Goal: a minimum direct gap of 5.92 eV for BeSe (zinc blende), within 0.02 eV, by tuning the pressure. Calculations: HSE06+D3(BJ) in VASP. I used structures relaxed beforehand with PBEsol. For this, I am restricted to runs at 0, 4, 8 and 12 GPa.

Starting at 0 GPa, I get 5.55 eV.

My starting point was already at the end of the range, and the result there was too low. That leaves only one direction to go, so the next run was 4 GPa, which gave 5.92 eV.

This is within tolerance, so the search ends after two runs.